Among 13 crystals that contain bromine, the search is for a crystal with a band gap of 2.535 eV, within 0.100 eV, and the candidates are taken one by one and calculated with r2SCAN+SOC using the unnamed code. Earlier calculations have already provided the mean nearest-neighbour distance for every candidate, and these values are collected below.

```
candidate   structure  mean nearest-neighbour distance (Å)
Cs2YCuBr6       Fm-3m                               2.9398
KAgPdBr4         Pmmm                               2.6787
CsKPdBr4         Pmmm                               2.7760
Cs2SnBr6        Fm-3m                               2.9100
CsRbBr2        P4/mmm                               3.6362
Th2BrN2Cl      P2_1/m                               2.6419
RbBr        CsCl type                               3.5751
Cs2NaYBr6       Fm-3m                               3.0374
Th2BrN2Cl        P4mm                               2.6599
Cs2YInBr6       Fm-3m                               3.1000
Cs2YAgBr6       Fm-3m                               3.0303
WPb3BrClO5       Cmcm                               2.2431
CsBr        CsCl type                               3.7443
```

Earlier results for crystals that contain bromine show that those with a larger mean nearest-neighbour distance mostly have a larger band gap, and this trend guides the choice of candidates.

The search opens with Cs2YInBr6, for which the band gap comes to 3.130 eV.

Since this is too high, a crystal with a smaller mean nearest-neighbour distance is taken next: Cs2SnBr6, with a mean nearest-neighbour distance of 2.9100 Å, which gives 1.726 eV.

A linear estimate from the two latest results gives a mean nearest-neighbour distance of about 3.0195 Å for the target, and Cs2YAgBr6, which at 3.0303 Å comes nearest among the remaining crystals, gives 3.828 eV.

A straight line through the last two results puts the target at a mean nearest-neighbour distance of about 2.9563 Å. Among the remaining candidates, Cs2YCuBr6 comes nearest, with 2.9398 Å, and it gives 2.586 eV.

This crystal is therefore the one that was sought, and the search ends here.